We searched 11 crystals of two elements for one with a longitudinal speed of sound of 5.4 km/s, to within 0.2 km/s. Candidates were calculated one after the other with PET-OMat-S in UPET.

Earlier calculations give the mean nearest-neighbour distance of every candidate. These values are collected in the table below.

| candidate | structure | mean nearest-neighbour distance (Å) |
|---|---|---|
| TaCu5 | C2/m | 2.55 |
| Mn5Si2 | R-3m | 2.41 |
| CrH2 | fluorite | 1.79 |
| YSb | zinc blende | 3.01 |
| Ni2Pd | P-3m1 | 2.51 |
| Mg7Pd3 | Im-3m | 2.73 |
| Si3C5 | P-43m | 1.74 |
| ThAg2 | P6/mmm | 2.98 |
| Ni3Pt | Cu3Au type | 2.58 |
| MoP | WC type | 2.46 |
| MnRh | CsCl type | 2.62 |

The choice is guided by earlier results for crystals of two elements: those with a larger mean nearest-neighbour distance mostly have a lower longitudinal speed of sound.

A first calculation for ThAg2 gives 3.4 km/s.

Since the result is too low, we moved to a smaller mean nearest-neighbour distance and calculated MnRh (2.62 Å), obtaining 5.2 km/s.

With this result, the crystal is identified after two runs.